At what biaxial strain in the (0001) plane does the mean nearest-neighbour distance of Ti3Ta3Al2C4 (P-3m1) come to 2.2666 Å, within 0.0010 Å? This is answered by calculations with MACE-MPA-0, carried out in MACE. Calculations exist at -1.2, 0, +1.2 and +2.4 %. Settings in between were not run.

The search starts at 0 %, where the result is 2.2580 Å. Because stretching a crystal usually moves its atoms apart, a value that is too low tells us which side to search next. The next setting is +2.4 %, with a result of 2.2754 Å. A linear estimate from the last two runs gives about +1.2 %. The next run is therefore at +1.2 %, the nearest available setting, and the result is 2.2664 Å. This is within the tolerance, and the search ends after three runs.